The target is a band gap of 3.459 eV for AlGaO3 (R-3), with an accepted deviation of 0.050 eV. The required biaxial strain in the (0001) plane is found from a series of PBE calculations in ABINIT 10.8.3. The crystal structures used here had been relaxed beforehand with PBEsol. Runs are possible at the following settings only: -3, -1.5, 0, +1.5 and +3 %.

Starting at 0 %, the first result is 4.091 eV. As the value exceeds the target and the direction of change is not yet known, a further run at +1.5 % is carried out. It yields 3.791 eV. A straight line through the last two runs reaches the target at about +3.2 %. The nearest available setting, +3 %, is used next and gives 3.448 eV. The target is thereby met within the tolerance, so no further runs are made.